### Finding the pressure that gives FeCoPb2O6 (Fm-3m) a chosen maximum atomic spin moment

Runs with vdW-DF-cx in SIESTA are used to find the pressure that brings the maximum atomic spin moment of FeCoPb2O6 (Fm-3m) to 2.428 μB, within 0.008 μB. The crystal structures come from an earlier relaxation with LDA. The choice is limited to 0, 4, 8 and 12 GPa, since runs are possible only there.

At 0 GPa, the first run gives 2.590 μB. At the first setting, which lies at one end of those available, the value is too high. It follows that the next candidate is 4 GPa. This run gives 2.523 μB. A linear estimate from the last two runs puts the target near 9.7 GPa. The closest available setting is 8 GPa, which gives 2.467 μB. A straight line through the last two runs reaches the target at about 10.8 GPa. The nearest available setting, 12 GPa, gives 2.422 μB. The result is within the tolerance, and no further run is needed.